Among 12 crystals that contain gallium, a crystal with a minimum direct gap of 6.4 eV is sought, within a tolerance of 0.2 eV. Each candidate is calculated in turn, with r2SCAN in VASP 6.6.1.

For each candidate, the volume per atom is available from earlier work and is summarised here.

```
candidate   structure  volume per atom (Å³)
GaIn2As2P       I-4m2                  25.6
Mg2Sc3GaO8       R-3m                  11.6
Al2GaP2N         P3m1                  17.2
Al2GaSbP2        P3m1                  23.2
Ga2In3P5        I-4m2                  23.4
GaInO3            R3c                  11.1
GaAlP2         Pmn2_1                  20.4
YScGa2N4         P4mm                  11.6
ScGa2InN4        P4mm                  10.9
AlGa2As2N       I-4m2                  18.4
GaH3NF3          Aem2                   8.9
Al2GaSb3         P3m1                  29.3
```

Earlier results for crystals that contain gallium show that those with a larger volume per atom mostly have a smaller minimum direct gap. This trend guides the choice of candidates here.

First, Al2GaSbP2 was calculated, giving 0.3 eV. As the value is too low, the search moved to a smaller volume per atom, choosing GaH3NF3 (8.9 Å³). The calculation gave 6.4 eV. This identifies the crystal in question, and no further candidates were examined.